The mean nearest-neighbour distance of AsI3 (R-3) as we varied the strain along [1-100] under uniaxial stress

What we set out to find was the strain along [1-100] under uniaxial stress that brought the mean nearest-neighbour distance of AsI3 (R-3) to 2.686 Å within 0.001 Å, using PET-MAD-S 1.6+D3(BJ) calculations in UPET. Only the settings -1, 0, +1 and +2 % are admissible for the calculations.

We opened with a run at 0 %. It returned 2.679 Å.
The value so far was too low. One point could not tell us the direction, so a second run at +2 % was needed, and it gave 2.664 Å.
Going by a straight line through the two latest results, the target sat at roughly -0.9 %. The closest setting on offer was -1 %, which came out at 2.686 Å.
This was close enough to 2.686 Å, so no further runs were needed.